### Selecting from crystals that contain lanthanum by formation energy

Which of 13 crystals that contain lanthanum has a formation energy of −0.79 eV/atom, within 0.10 eV/atom? We calculated the formation energy with WC in SIESTA, one candidate at a time. The table below lists the mean nearest-neighbour distance of each candidate from earlier calculations.

| candidate | structure | mean nearest-neighbour distance (Å) |
|---|---|---|
| La4Sn3 | I-43d | 3.23 |
| La4Y2O9 | C2/m | 2.32 |
| Sr2LaTaO6 | Pmm2 | 2.10 |
| KLaHf2O6 | Amm2 | 2.19 |
| Ba2LaVO6 | C2/m | 2.11 |
| LaH2 | fluorite | 2.42 |
| Sr6CaLa7 | Pm | 3.75 |
| La6TiVO12 | P-62m | 2.11 |
| LaTaPb2O6 | P4/mmm | 2.24 |
| LaLuO3 | P3m1 | 2.27 |
| KLaSn2S6 | P4/mmm | 2.71 |
| La5YO9 | R3 | 2.36 |
| La8SnPb5 | I-4 | 3.25 |

The choice of candidates followed a trend from earlier results for crystals that contain lanthanum. In these, the mean nearest-neighbour distance and the formation energy mostly rise together. We began with La8SnPb5, which gives −0.65 eV/atom. The value is too high. The next candidate, La4Sn3, has a smaller mean nearest-neighbour distance of 3.23 Å and gives −0.79 eV/atom. It is therefore the crystal we were looking for. The search took two runs.